# Search among crystals of two elements for a set volume per atom

This memo tracks a search over 14 crystals of two elements. Target volume per atom: 35.7 Å³, within 1.0 Å³. Runs use r2SCAN0 in the unnamed plane-wave code, one crystal at a time.

The search starts from the known mean atomic mass of each crystal, listed here.

| candidate | structure | mean atomic mass (u) |
|---|---|---|
| NiO | rock salt | 37.3 |
| ZrSe2 | CdI2 type | 83.1 |
| NaI | CsCl type | 74.9 |
| ZrS2 | CdI2 type | 51.8 |
| KBr | rock salt | 59.5 |
| SrCl2 | fluorite | 52.8 |
| KI | rock salt | 83.0 |
| CaSe | rock salt | 59.5 |
| ZnSe | zinc blende | 72.2 |
| CsI | CsCl type | 129.9 |
| NaCl | rock salt | 29.2 |
| MoS2 | R3m | 53.4 |
| BaS | zinc blende | 84.7 |
| CdS | wurtzite | 72.2 |

Earlier results for crystals of two elements show that a higher mean atomic mass mostly goes with a larger volume per atom. This guides the choice.

The first run is on ZrS2. It gives 22.8 Å³. Too low. Next is a crystal with a higher mean atomic mass: KI, at 83.0 u. It gives 44.1 Å³. Above target. Next candidate: KBr, whose mean atomic mass is lower at 59.5 u. Result: 35.9 Å³. This is the crystal in question, and the search is done.